## Adjusting pressure to set the lattice parameter a of K2S (antifluorite)

The question was at which pressure the lattice parameter a of K2S (antifluorite) reached 7.071 Å, within 0.020 Å. It was answered with PBEsol calculations in VASP. Runs were available for 0, 1.5, 3 and 6 GPa, and only for these.

A first run was made at 0 GPa. It gave 7.344 Å. It is known that pressure usually shortens the lattice parameters. With the value too high, 3 GPa was chosen next and gave 7.066 Å. This lay close enough to 7.071 Å, and the search was ended after two runs.